# Finding a crystal with a target density among crystals of three elements

Using PBEsol in VASP, we compute the density of 17 crystals of three elements one by one until a candidate reaches 8.884 g/cm³ within 0.200 g/cm³.

All candidates come with a known mean atomic mass, given in the following table.

```
candidate  structure  mean atomic mass (u)
AlFeMo          I4mm                    60
Mg3BeSe4       P-43m                    50
Gd2SeS          R-3m                   106
Eu2Cl3F        Pn-3m                    72
Al4RuOs         Cmmm                    67
GaMo4Se8       F-43m                    83
Zn3PbS4          R3m                    66
CoNi6Pt         R-3m                    76
FeSeS           P2/m                    56
TaNb5As6       P-6m2                    91
Zr2AgPt       P4/mmm                   121
Li3BiSe3         R3c                    67
HgPbTe2        P-4m2                   166
Zr4Ti3N7        C2/m                    43
LiSn2As2        R-3m                    79
AlGa2Bi3       P-3m1                   132
SnSiO4      P2_12_12                    35
```

The choice follows a trend from earlier results: among crystals of three elements, a higher mean atomic mass mostly comes with a higher density.

For SnSiO4, the first candidate, the calculation gives 5.989 g/cm³. This is too low, so we turn to a crystal with a higher mean atomic mass: GaMo4Se8, with a mean atomic mass of 83 u, gives 6.949 g/cm³. The value falls short of the target. We therefore choose Gd2SeS, whose mean atomic mass is higher at 106 u, and obtain 7.878 g/cm³. A straight line through the last two results puts the target at a mean atomic mass of about 131 u. Of the remaining candidates, AlGa2Bi3 comes closest (132 u) and gives 8.835 g/cm³. With this result inside the tolerance, the search identifies this crystal and concludes after four runs.